For Ta3Nb3Sn2 (Pmm2), the volume per atom is to reach 20.2 Å³, within 0.1 Å³. The share of Nb replaced by Zr needed for this is found with PET-MAD-S 1.6 calculations in UPET 0.3.1. The available runs are limited to 0, 33.3, 66.7 and 100 %.

The search starts at 33.3 %. This gives 19.2 Å³. This is too low. One run does not show which way to go. So a second run is made at 0 %. It gives 18.6 Å³. A straight line through the last two runs reaches the target at about 89 %. The nearest setting available is 100 %. It gives 20.3 Å³. The result is close enough to the target. The search took three runs.